The question was which of 14 crystals of space group P4/mmm had an elastic constant C33 of 299 GPa, within 10 GPa. The elastic constant C33 was calculated for one candidate at a time with SevenNet-l3i5 in SevenNet.

The mean nearest-neighbour distance of each candidate was already known from earlier calculations and is listed below.

\begin{tabular}{lr}
\hline
candidate & mean nearest-neighbour distance (Å) \\
\hline
SrFeCO2 & 2.09 \\
Sc2ZnAl & 2.89 \\
TaAl2Cu & 2.74 \\
La2TiRuO6 & 2.12 \\
Sr2CaHf3O9 & 2.23 \\
TlBiSeO & 2.78 \\
ScAlN2 & 2.17 \\
LaScAl2O6 & 2.01 \\
ZrAl6W & 2.74 \\
RbLaZr2S6 & 2.70 \\
CuAgF2 & 2.40 \\
ZrHfPb2O6 & 2.26 \\
Sr2NbAsO6 & 2.17 \\
BaHfAl2O6 & 2.01 \\
\hline
\end{tabular}

In selecting candidates, I relied on the trend found earlier for crystals of space group P4/mmm: those with a larger mean nearest-neighbour distance mostly showed a lower elastic constant C33. The search began with BaHfAl2O6, which gave 352 GPa. Since the result was too high, the next candidate was chosen with a larger mean nearest-neighbour distance. This was ScAlN2 (2.17 Å), which gave 343 GPa. As the result lay above the target, Sr2CaHf3O9 was taken next for its larger mean nearest-neighbour distance of 2.23 Å, and it gave 346 GPa. Contrary to the rule of thumb, Sr2CaHf3O9 moved the result away from the target. The mean nearest-neighbour distance evidently did not decide the outcome on its own, and the search went on. As the result lay above the target, CuAgF2 was taken next for its larger mean nearest-neighbour distance of 2.40 Å, and it gave 59 GPa. A linear estimate from the last two results put the target near a mean nearest-neighbour distance of 2.26 Å. The closest remaining candidate was ZrHfPb2O6 (2.26 Å), which gave 303 GPa. This was the crystal that had been sought, and the search ended there.